The task is to find the biaxial strain in the (100) plane at which W2Se3S (Cm) has a mean nearest-neighbour distance of 2.483 Å, to within 0.002 Å. Calculations with PET-OMat-S+D3(BJ), run in UPET, are used for this. Only the settings -3, -1.5, 0, +1.5 and +3 % can be computed.

The first run, at +1.5 %, gives 2.479 Å.

Result so far: too low. Physical basis for the next step: stretching a crystal usually moves its atoms apart. Next setting: +3 %, giving 2.489 Å.

Results for the neighbouring settings +1.5 % and +3 % enclose the target of 2.483 Å, but no available setting lies within the tolerance. The best result is that of +1.5 %: 2.479 Å. A linear estimate places the target at about +2.1 %.